Using PET-OMat-S in UPET, I calculate the volume per atom of 15 crystals of three elements one at a time until one reaches 10.6 Å³ within 0.5 Å³. Below, each candidate is listed with its mean atomic mass, which I already have.

| candidate | structure | mean atomic mass (u) |
|---|---|---|
| Si5PbN8 | I-4 | 33 |
| Ag4TeSe5 | I4/m | 95 |
| Ti4CN3 | R-3m | 31 |
| CaLiGa | P-6m2 | 39 |
| BeAgP | P4/nmm | 49 |
| In2Pd2Bi | P3m1 | 130 |
| HfNb6N7 | R-3m | 60 |
| CuAg2Rh | Cmmm | 96 |
| TaNbMo2 | Heusler | 116 |
| Ti6NbN7 | R-3m | 34 |
| AlNiCu3 | R3m | 55 |
| Mn3Fe7Co4 | P4/mmm | 57 |
| HfPbO3 | I4/m | 87 |
| Li3SbTe4 | Pm-3m | 82 |
| Zr2FeCu3 | R-3m | 71 |

Earlier results for crystals of three elements show that those with a higher mean atomic mass mostly have a larger volume per atom. I use this to choose the next candidate. The search begins with CaLiGa. Its volume per atom is 23.5 Å³. That is too high, so I take a crystal with a lower mean atomic mass next: Ti4CN3, whose mean atomic mass is 31 u. It gives 9.8 Å³. A linear estimate from the last two results gives a mean atomic mass of roughly 31 u. The closest remaining candidate is Si5PbN8 (33 u), which yields 10.9 Å³. The result lies within the tolerance, so this crystal is the one sought.